## The strain along [100] under uniaxial stress that gives Nb3AsP2 (Imm2) a chosen volume per atom

This entry finds the strain along [100] under uniaxial stress at which the volume per atom of Nb3AsP2 (Imm2) reaches 16.665 Å³, within 0.010 Å³. Calculations with PBE in VASP supply each value. Runs are possible at -2, -1, 0, +1 and +2 % only.

Starting at 0 %, the calculation gives 16.542 Å³.

The current value is too low. It is known that stretching a crystal usually gives it more volume. This points the search to +1 %, and the run there gives 16.601 Å³.

A straight line through the last two runs reaches the target at about +2.1 %. The nearest available setting is +2 %, and it gives 16.660 Å³.

The value falls within the tolerance of the target, which ends the search.